Calculations with MACE-MPA-0+D3(BJ) in MACE, done one candidate at a time, are used to find which of 14 crystals that contain magnesium has a shear modulus of 33.09 GPa within 2.00 GPa. From earlier calculations, the volume per atom of every candidate is already known:

```
candidate      structure  volume per atom (Å³)
MgZnSi2O6             R3                   9.0
Mg2ZnCdCl8           P-1                  22.4
CaMg2Bi2           P-3m1                  29.2
MgZn3CdTe5           R3m                  30.8
MgZnFeH6           F-43m                   6.7
Mg3AsP              Cmme                  21.9
MgAgPO4             Cmcm                  11.3
Mg2Cd6Te3Se4S         Cm                  30.1
Mg2Al3GaO8            Cm                  10.1
Mg3ZnSe4            P3m1                  25.3
Mg6Te5Se              Cm                  31.8
Mg2Zn3CdO6            Cm                  12.7
CaMgO4            P2_1/c                  11.3
MgAlGa3CdO8          R3m                  10.9
```

Among crystals that contain magnesium, a larger volume per atom has mostly gone with a lower shear modulus in earlier results, and the search uses this to choose. Starting with Mg2Cd6Te3Se4S gives 12.67 GPa. With the result too low, Mg2ZnCdCl8 is chosen for its smaller volume per atom of 22.4 Å³. It returns 15.73 GPa. The value is below the target. A candidate with a smaller volume per atom, Mg2Zn3CdO6 at 12.7 Å³, gives 34.19 GPa. With this result, the crystal sought has been found, and the search stops after three runs.